We search among 10 crystals that contain silicon for one with a minimum direct gap of 3.1 eV. A difference of 0.1 eV is allowed. Each candidate is calculated in turn with TASK in GPAW. The crystal structures were relaxed beforehand with PBEsol. The mean atomic mass is already known for every candidate. The table lists it.

| candidate | structure | mean atomic mass (u) |
|---|---|---|
| TiNiSi | half-Heusler | 45 |
| SiC | P6_3/mmc | 20 |
| HfSi2SnO8 | Pmmm | 40 |
| SiGe3 | P3m1 | 61 |
| HfSi5N8 | I-4 | 31 |
| SiGe5N8 | I-4 | 36 |
| SiGe | P6_3/mmc | 50 |
| Si7Ge | P-4m2 | 34 |
| HfPtSi | half-Heusler | 134 |
| Si4GePb | Imm2 | 65 |

Earlier results hold a useful hint for crystals that contain silicon. Those with a higher mean atomic mass tend to have a smaller minimum direct gap. So the mean atomic mass guides the search.

1. We begin with HfPtSi and obtain 2.9 eV.
2. The result is too low. A crystal with a lower mean atomic mass should help. We choose Si4GePb, at 65 u, and get 0.4 eV.
3. This goes against our guide. The result for Si4GePb is further from the target. Clearly the mean atomic mass does not decide everything. The search goes on. To bring the value up, I chose SiC, whose mean atomic mass is lower at 20 u. Its result was 3.1 eV.

This crystal meets the target of 3.1 eV. The search ends after three runs.